# Target maximum zone-centre phonon frequency without LO shift of Mo2C (Pbcn): determination of the required pressure

For Mo2C (Pbcn), the pressure giving a maximum zone-centre phonon frequency without LO shift of 635.9 cm⁻¹ within 5.0 cm⁻¹ is located with CHGNet 0.3.0 calculations in the chgnet package. Calculations can be carried out only at 0, 2.5, 5 and 7.5 GPa.

A first run is made at 0 GPa, giving 536.5 cm⁻¹.

With the end of the range already tried and found too low, the remaining settings all lay on one side. Of these, 5 GPa was chosen next. It gave 597.6 cm⁻¹.

A linear estimate from the last two runs puts the target near 8.1 GPa. At 7.5 GPa, the closest setting available, 633.6 cm⁻¹ is obtained.

This is within the tolerance, and the search ends.